For Zn3CdSe2S2 (R3m), we searched for the biaxial strain in the (11-20) plane at which the density equals 4.829 g/cm³ to within 0.010 g/cm³, using Stillinger-Weber as implemented in LAMMPS 22 Jul 2025. Runs could be performed only at -1.2, 0, +1.2 and +2.4 %.

At -1.2 %, the first calculation yields 4.974 g/cm³. At this point the value is too high. It is known that stretching a crystal usually lowers its density. Following this, we chose 0 %, which gives 4.903 g/cm³. Fitting a straight line to the last two points gives an estimate of about +1.3 %. The next run is at the nearest available setting, +1.2 %, and gives 4.835 g/cm³. This is within the tolerance of the target, and the search ends here.